At which share of Ga replaced by Al the lattice parameter a of Ga6In2As5N3 (Pm) reaches 6.265 Å, within 0.003 Å, is determined below by a series of r2SCAN calculations in the unnamed code. The available runs are restricted to the settings 0, 33.3, 66.7, 83.3 and 100 %.

A first calculation at 0 % gives 6.274 Å. Because the initial run was made at the extreme setting and its value was too high, the search could continue in one direction only. At 66.7 % the value is 6.248 Å.

A linear estimate from the last two runs places the target near 23 %. The closest setting available, 33.3 %, yields 6.260 Å. The results for 0 % and 33.3 % enclose the target of 6.265 Å, but both miss it by more than the tolerance, and no other setting lies between them. The best available result is 6.260 Å, for 33.3 %. A linear estimate puts the target at about 21 %.